Searching crystals that contain arsenic for a target density

Among 14 crystals that contain arsenic, we look for one with a density of 4.7 g/cm³, within 0.1 g/cm³. Each candidate is calculated in turn with AM05 in SIESTA. The table below gives the known mean atomic mass of every candidate.

```
candidate      structure  mean atomic mass (u)
Ga5AsP4              R3m                    55
AlGa2AsP2           P3m1                    51
In2AsP                Cm                    84
In4AsP3            P-4m2                    78
In4Sb2AsP             Pm                   101
Mg6AsP2Br3           R32                    44
Ga2SbAs             P3m1                    84
Ga2InAs3            Imm2                    80
Ga2SbAs              R3m                    84
Ga3InAs3P             Pm                    72
YGaAs2             P-4m2                    77
Sr4Hf4Pb4BiAs         P1                   156
InBSbAs             Pmm2                    81
Ga2AsP                Cm                    61
```

Within crystals that contain arsenic, earlier results link a higher mean atomic mass to a higher density in most cases. This points the search to the next candidate.

The calculation for In4AsP3, the first candidate, gives 4.9 g/cm³. Since the value exceeds the target, Ga3InAs3P follows, with a lower mean atomic mass of 72 u. It yields 5.0 g/cm³. The result for Ga3InAs3P moved away from the target, against the rule of thumb. So the mean atomic mass is not all that counts, and the search continues. To lower the result, we choose Ga2AsP, whose mean atomic mass of 61 u is lower. The calculation gives 4.7 g/cm³. This result lies within the tolerance, which identifies the crystal being searched for.